Search over strain along [001] under uniaxial stress for a target volume per atom of LaAl4Co (Pmma)

Target: a volume per atom of 17.85 Å³ (tolerance 0.01 Å³) for LaAl4Co (Pmma), to be reached by adjusting the strain along [001] under uniaxial stress. Method PBEsol, code CP2K. No settings other than -2.4, -1.6, -0.8 and 0 % can be run.

The search begins at 0 %, which gives 17.93 Å³. Stretching a crystal usually gives it more volume. With the value too high, -0.8 % is the next setting, and it yields 17.85 Å³. That meets the target of 17.85 Å³. Search complete.